FeCo2 (I4/mmm): thickness of a film with (001) faces required for a given mean nearest-neighbour distance

Calculations with PET-OMat-S in UPET 0.3.1 were used to find at which thickness of a film with (001) faces the mean nearest-neighbour distance of FeCo2 (I4/mmm) came to 2.491 Å, within 0.001 Å. The runs were restricted to the following settings: 5.3, 10.6, 15.9 and 21.3 Å.

The run at 15.9 Å came first and gave 2.468 Å.

The value lay below the target. Since a single run gave no direction, a second was made at 10.6 Å, giving 2.474 Å.

Since the previous step had not gone far enough, the next run went on to 5.3 Å. It gave 2.491 Å.

The result lay within the tolerance around the target of 2.491 Å, so no further run was made.

A record of all runs, kept in the order in which they were made, follows.

| thickness (Å) | mean nearest-neighbour distance (Å) |
|---|---|
| 15.9 | 2.468 |
| 10.6 | 2.474 |
| 5.3 | 2.491 |